Of 9 crystals of space group Pmn2_1 that contain nitrogen, we looked for one with a density of 3.983 g/cm³ to within 0.100 g/cm³, calculating the density with PET-MAD-S 1.6 in UPET 0.3.1 for one candidate at a time.

For guidance, the mean atomic mass was already available for every candidate, as listed.

\begin{tabular}{lr}
\hline
candidate & mean atomic mass (u) \\
\hline
Li2AlAuN2 & 44.3 \\
In2SbN & 91.4 \\
GaBSbN & 54.1 \\
TaWCN & 97.7 \\
Li2AlCuN2 & 22.1 \\
Ca6AsPN2 & 37.4 \\
Nb2VN3 & 46.5 \\
GaAlN2 & 31.2 \\
Li2AlAgN2 & 29.5 \\
\hline
\end{tabular}

We relied on a trend seen earlier for crystals of space group Pmn2_1 that contain nitrogen, where those with a higher mean atomic mass mostly also had a higher density.

First, GaAlN2 was calculated and gave 4.752 g/cm³. Too high: the next choice was Li2AlCuN2, whose mean atomic mass was lower at 22.1 u. The result was 3.925 g/cm³. This was the crystal being looked for, and the search ended there.